This section searches for the pressure at which FeNi (P4/mmm) has a maximum atomic spin moment of 2.437 μB, within 0.008 μB. The runs use PBEsol in the unnamed code. Results are available for 0, 5, 10 and 15 GPa, and nowhere in between.

A first calculation at 5 GPa yields 2.490 μB. The value is above the target. With only one run, the direction is not yet known, so 0 GPa is tried next and gives 2.541 μB. A linear estimate from the previous two runs gives about 10.2 GPa. Next comes 10 GPa, the nearest available setting, with 2.435 μB. This is within the tolerance, so the search ends here.